Finding the pressure that sets the lattice parameter a of SnPbTeSe (R3m)

For SnPbTeSe (R3m), the pressure is changed until the lattice parameter a is 4.3309 Å, within 0.0050 Å. All runs are done with PBEsol in GPAW. Only the values 0, 1, 2 and 3 GPa can be sampled in the calculations.

The search begins at 0 GPa, which gives 4.3712 Å. The value is too high at this point. We moved to 1 GPa, since pressure usually shortens the lattice parameters. The new value is 4.3448 Å. The value moved toward the target but did not reach it. The next run goes further, to 3 GPa. It gives 4.2968 Å. A linear estimate from the last two runs puts the target near 1.6 GPa. The closest setting is 2 GPa. It gives 4.3199 Å. The search stops here with no result within the tolerance. The neighbouring settings 1 GPa and 2 GPa bracket the target of 4.3309 Å. The closer one is 2 GPa, at 4.3199 Å. A linear estimate between them puts the target at about 1.6 GPa.

For reference, every run is listed below in the order it was made.

\begin{tabular}{lr}
\hline
pressure (GPa) & a (Å) \\
\hline
0 & 4.3712 \\
1 & 4.3448 \\
3 & 4.2968 \\
2 & 4.3199 \\
\hline
\end{tabular}